This search runs through 11 crystals that contain fluorine, one PBEsol calculation in the unnamed code at a time, until a band gap of 4.7 eV, within 0.2 eV, turns up.

The table below shows the volume per atom of every candidate, taken from earlier calculations.

```json
[
  {"candidate": "ScOF", "structure": "P2_1/c", "volume per atom (Å³)": 11.3},
  {"candidate": "PbF2", "structure": "anatase", "volume per atom (Å³)": 23.2},
  {"candidate": "CaF2", "structure": "Pmc2_1", "volume per atom (Å³)": 13.9},
  {"candidate": "H4NF", "structure": "P6_3mc", "volume per atom (Å³)": 10.0},
  {"candidate": "LiF", "structure": "rock salt", "volume per atom (Å³)": 8.1},
  {"candidate": "BaF2", "structure": "Pnma", "volume per atom (Å³)": 17.5},
  {"candidate": "ZnBrF", "structure": "R3m", "volume per atom (Å³)": 18.5},
  {"candidate": "Cs2BrCl6F", "structure": "Fm-3m", "volume per atom (Å³)": 26.0},
  {"candidate": "K3MoF6", "structure": "Fm-3m", "volume per atom (Å³)": 18.1},
  {"candidate": "TaO2F", "structure": "P4_2/mmc", "volume per atom (Å³)": 15.0},
  {"candidate": "MnZnF6", "structure": "R-3", "volume per atom (Å³)": 11.9}
]
```

Earlier data on crystals that contain fluorine suggest that the volume per atom and the band gap move apart: a larger volume per atom mostly comes with a smaller band gap. The choice of candidates follows this.

First up is TaO2F, yielding 2.1 eV. Since the value lies below the target, we choose H4NF for its smaller volume per atom, 10.0 Å³. Its result is 6.2 eV. A linear estimate places the target at a volume per atom of about 11.8 Å³. The candidate nearest to that is MnZnF6, at 11.9 Å³, and it gives 2.5 eV. On a straight line, the target sits at a volume per atom around 10.8 Å³. We pick ScOF, whose volume per atom of 11.3 Å³ comes closest, and obtain 4.6 eV. The result meets the target of 4.7 eV, so this crystal is the answer.